**Finding the biaxial strain in its plane that gives WAsBr (single layer) a chosen maximum zone-centre phonon frequency without LO shift**

The question is what biaxial strain in its plane brings the maximum zone-centre phonon frequency without LO shift of WAsBr (single layer) to 269.64 cm⁻¹, give or take 0.50 cm⁻¹. It is settled by r2SCAN calculations in GPAW. The choice is restricted to 0, +0.5, +1 and +2 %.

The first run, at 0 %, gives 279.38 cm⁻¹.
The first run used the setting at one end of the range, and its value was too high. Only settings on one side remain, so +0.5 % is next. It gives 276.99 cm⁻¹.
A straight line through the last two runs reaches the target at about +2.04 %. The nearest available setting, +2 %, gives 269.30 cm⁻¹.
The result is within the tolerance. The search is complete after three runs.